The goal is a band gap of 1.98 eV for LiPS3 (C2/m), with a tolerance of 0.01 eV. We vary the thickness of a film with (110) faces and calculate each case with PBE in VASP. The choice is restricted. Runs are possible at 5.6, 11.3, 16.9 and 22.5 Å, and not at values in between.

The first run, at 11.3 Å, gives 2.08 eV. Too high. Since one run gives no direction, the next run is at 5.6 Å, and it yields 2.09 eV. The last change went the wrong way. The next setting, 16.9 Å, lies on the other side and yields 1.98 eV. This is within the tolerance of the target, so the search ends after three runs.

All runs mentioned above are shown in the table below. Their order follows the order of the work.

| thickness (Å) | band gap (eV) |
|---|---|
| 11.3 | 2.08 |
| 5.6 | 2.09 |
| 16.9 | 1.98 |